The question now is which of 14 crystals that contain arsenic has a volume per atom of 44.3 Å³, to within 0.5 Å³. I calculate the volume per atom with PBEsol+D3(BJ) in GPAW 26.7.0, one candidate at a time. The following table gives the mean atomic mass of the candidates, which is known beforehand.

```
candidate    structure  mean atomic mass (u)
Al2InAs3         I-4m2                 65.59
In2AsP          Pmn2_1                 83.88
GaAs          wurtzite                 72.32
AlAs          wurtzite                 50.95
Al2InAs2P        I-4m2                 58.27
AlAs       zinc blende                 50.95
AlGa2As3         I-4m2                 65.20
BaCaAsI           Pmm2                 94.81
GaAs       zinc blende                 72.32
In3SbAsP          P3m1                 95.35
BAs        zinc blende                 42.87
AlIn2AsN2         P3m1                 59.93
Al2GaAsP2         P3m1                 43.43
ZnAlAsSe           R3m                 61.56
```

Among crystals that contain arsenic, a higher mean atomic mass has mostly gone with a larger volume per atom in earlier results, so I let that steer the search.

My first choice is BAs, with a result of 13.3 Å³.

The value falls short, so I look for a higher mean atomic mass and pick BaCaAsI, at 94.81 u. Its result is 44.5 Å³.

This is close enough to the target of 44.3 Å³, so I stop here with this crystal after two runs.